The pressure that brings PbSb2O6 (P-31m) to the wanted minimum direct gap

The task is to find the pressure at which PbSb2O6 (P-31m) has a minimum direct gap of 2.24 eV, within 0.01 eV. I use LDA (VWN) calculations in FLEUR MaX-R8.1 for it. The geometries are those relaxed with PBEsol, a separate step with another method. I can run the calculations at 0, 3, 6 and 12 GPa and at no other settings.

I start at 0 GPa and get 2.31 eV. The first run was made at an extreme of the available settings, and the value obtained was too high. Only the settings on one side therefore remain, and 6 GPa is taken next. It gives 2.24 eV. That result is close enough to 2.24 eV, and the search ends after two runs.